## How we picked a crystal by its Debye temperature from crystals of space group I-4 that contain sulfur

Among 10 crystals of space group I-4 that contain sulfur, we looked for a crystal whose Debye temperature came to 181.5 K, to within 6.0 K, running PBEsol in the unnamed plane-wave code for one candidate at a time. From earlier calculations we already had the volume per atom of each candidate, listed below.

```
candidate   volume per atom (Å³)
Ga2CdS4                   22.183
AlGaS5                    20.061
Li2BeSnS4                 19.357
BeAg2SnS4                 20.555
ZnAg2SnS4                 22.273
NbInS4                    26.314
Sc2CuAgS4                 21.624
CaMgAlAgS4                23.274
ZnCuAgGeS4                19.496
TiZnCuAgS4                19.614
```

We relied on a trend from earlier results for crystals of space group I-4 that contain sulfur: a larger volume per atom mostly came with a lower Debye temperature.

The search began with TiZnCuAgS4, at 241.2 K. That was too high, so the next crystal had a larger volume per atom. It was Ga2CdS4, with 22.183 Å³, and it gave 278.3 K. Against the rule, Ga2CdS4 ended up further from the target, a reminder that volume per atom was not everything. We carried on. To bring the value down, the next pick had a larger volume per atom. It was NbInS4, whose volume per atom was 26.314 Å³, and the result was 181.6 K. This was the crystal we wanted, so we stopped there.